# Search over biaxial strain in the (0001) plane for a target minimum direct gap in Pb2Bi2Se5 (P-3m1)

Task for Pb2Bi2Se5 (P-3m1): tune the biaxial strain in the (0001) plane until the minimum direct gap hits 0.34 eV, within 0.01 eV. All runs use PBEsol in GPAW. The structures come from an earlier relaxation with rev-vdW-DF2, a different method from the one used here. The setup allows runs at -2, -1, 0, +1 and +2 % and at no other settings.

Starting point 0 %. Result: 0.30 eV. That is too low, and one run does not show which way to go. A second run at +2 % gives 0.22 eV. Drawing a straight line through the last two points puts the target near -1.0 %. At -1 %, the nearest option, we obtain 0.34 eV. This is within the tolerance, so the search stops here.